We have 12 crystals that contain lithium. We want one with an effective hole mass of 0.691 mₑ, give or take 0.040 mₑ. Each candidate is calculated in turn with rSCAN in GPAW 26.7.0.

For each candidate, earlier calculations provide the band gap. These values are collected below.

```json
[
  {"candidate": "NaLiS (half-Heusler)", "band gap (eV)": 3.67},
  {"candidate": "Li2GeS3 (Cmc2_1)", "band gap (eV)": 2.79},
  {"candidate": "Li7AgO4 (P-43m)", "band gap (eV)": 2.89},
  {"candidate": "Li3As (Fm-3m)", "band gap (eV)": 1.57},
  {"candidate": "LiCl (rock salt)", "band gap (eV)": 7.23},
  {"candidate": "LiGaS2 (I-42d)", "band gap (eV)": 3.54},
  {"candidate": "Li2CN2 (I4/mmm)", "band gap (eV)": 4.02},
  {"candidate": "CsLiSe (P4/nmm)", "band gap (eV)": 2.82},
  {"candidate": "LiBeSb (P4/nmm)", "band gap (eV)": 0.92},
  {"candidate": "Li3P (Fm-3m)", "band gap (eV)": 1.89},
  {"candidate": "Li3Sb (Fm-3m)", "band gap (eV)": 1.05},
  {"candidate": "Li3SbS4 (I-43m)", "band gap (eV)": 2.34}
]
```

We know something from earlier results. In crystals that contain lithium, the effective hole mass is mostly larger when the band gap is larger. The search uses this.

1. The search begins with Li3As, which gives 0.363 mₑ.
2. Below the target, so we move to a larger band gap. Li2GeS3 (2.79 eV) yields 0.718 mₑ.

This is the crystal we were looking for. Its result matches the target, 0.691 mₑ.